# Adjusting pressure to bring MgSnPbBr6 (P312) to a target lattice parameter a

Aim of these runs: find the pressure at which the lattice parameter a of MgSnPbBr6 (P312) comes to 6.76 Å within 0.03 Å. Method: PBEsol, program: the unnamed code. I can only run the calculations at 0, 2, 4, 6 and 8 GPa.

The first setting I try is 0 GPa. Result: 7.17 Å. The last result is too high, and pressure usually shortens the lattice parameters. I therefore chose 4 GPa as the next setting. Result: 6.90 Å. Drawing a straight line through the last two results, I expect the target near 6.1 GPa. I run the closest setting, 6 GPa, and get 6.78 Å. The result matches the target of 6.76 Å closely enough, so I end the search.

Table of all runs so far, in the order made:

\begin{tabular}{lr}
\hline
pressure (GPa) & a (Å) \\
\hline
0 & 7.17 \\
4 & 6.90 \\
6 & 6.78 \\
\hline
\end{tabular}